The band gap of BiSbTeSe2 (single layer) depends on the biaxial strain in its plane. Runs with PBE in GPAW 26.7.0 are used to find where it comes to 0.676 eV, within 0.008 eV. Runs can only be done at 0, +1, +2 and +3 %. Nothing in between is available.

The first run, at 0 %, gives 0.832 eV. With the first run at an extreme setting giving too high a value, there was only one way to go, and +2 % was run next, giving 0.716 eV. From a linear estimate through the last two points, the target lies near +2.7 %. The closest available setting, +3 %, yields 0.675 eV. This meets the tolerance, which ends the search after three runs.